On the biaxial strain in the (010) plane required for a given mean nearest-neighbour distance of Zr3NbMo2N6 (Cm)

The question considered here is which biaxial strain in the (010) plane gives Zr3NbMo2N6 (Cm) a mean nearest-neighbour distance of 2.1896 Å, to within 0.0010 Å. It is answered with PBEsol calculations carried out in VASP. The set of settings at which calculations were possible is limited to -1, -0.5, 0, +0.5 and +1 %.

The search begins at +1 %, where the value obtained is 2.1944 Å.

Given that the present result is too high, and given that stretching a crystal usually moves its atoms apart, the appropriate next setting is +0.5 %. It gives 2.1896 Å. With this result inside the tolerance, the search is complete after two runs.